Tuning the volume per atom of InNi2Ag3 (P-6m2) through the biaxial strain in the (0001) plane

The question here is at which biaxial strain in the (0001) plane the volume per atom of InNi2Ag3 (P-6m2) reaches 15.52 Å³, within 0.03 Å³, and we answer it with PBEsol calculations in VASP. Now, runs can be done at -1, 0, +1 and +2 %, but not at any other setting.

Beginning at -1 %, the result is 15.14 Å³.

The value so far is too low, and since stretching a crystal usually gives it more volume, the next setting to try is 0 %, which gives 15.33 Å³.

Drawing a straight line through the last two points puts the target near +1.0 %, so we go to +1 %, the closest available setting, and get 15.51 Å³.

That is close enough, and with three runs made the search is finished.